We want to find the share of Ge replaced by Al at which Ge3Sn (P-4m2) has a lattice parameter a of 4.1870 Å, to within 0.0009 Å, using r2SCAN calculations in VASP. Calculations are available only at the following settings: 0, 4.17, 8.33 and 16.67 %.

At 0 %, the first run gives 4.1694 Å. The opening run was placed at the edge of the range of settings. Its result fell short of the target, which leaves only the settings on one side to explore. Moving to 8.33 % gives 4.1763 Å. From a linear estimate based on the last two runs, the target should be reached near 21.2 %. The closest setting we can use is 16.67 %, and it yields 4.1868 Å. The result lies within the tolerance of the target value, so no further runs are needed.